Question: what pressure gives MgSiO3 (R-3) an elastic constant C12 of 157.86 GPa, within 2.00 GPa? The runs below use PBEsol as implemented in VASP 6.6.1. I can run calculations only at the following settings: 0, 3, 6, 9 and 12 GPa.

Run one, at 9 GPa: 176.52 GPa. This is too high. A single run does not tell me the direction, so I add a run at 12 GPa and get 186.39 GPa. From a straight line through the last two points, the target lies at roughly 3.3 GPa. I use 3 GPa and get 156.98 GPa. This meets the target within the tolerance, which ends the search after three runs.